At which share of Te replaced by Se does the density of BeTe (zinc blende) come to 5.032 g/cm³, within 0.040 g/cm³? We answer this with PET-MAD-S 1.6 calculations in UPET 0.3.1. The search is limited to the settings 0, 25, 50, 75 and 100 %.

We start at 100 %. The result is 4.244 g/cm³. An extreme setting was tried first. The value there is too low. Only one direction is left open. Setting 50 % is run next. It yields 4.700 g/cm³. The linear estimate from the last two runs is about 14 %. We run the nearest setting, 25 %. The result is 4.870 g/cm³. From the last two runs, a straight line gives about 1 %. We take 0 %, the nearest setting. It returns 5.006 g/cm³. The target of 5.032 g/cm³ is met within the tolerance. The search stops here.